Search over pressure for a target density of ZnCu (CsCl type)

The aim was to find the pressure at which the density of ZnCu (CsCl type) reached 8.816 g/cm³, within 0.030 g/cm³. Each run was a PBEsol calculation in VASP. Runs were possible only at 0, 2.5, 5 and 10 GPa.

The starting point was 10 GPa, where the value came out as 9.226 g/cm³.

The value so far was too high. Since pressure raises the density, the next run used 2.5 GPa, which gave 8.817 g/cm³.

That value was close enough to 8.816 g/cm³, and the search stopped there, having taken two runs.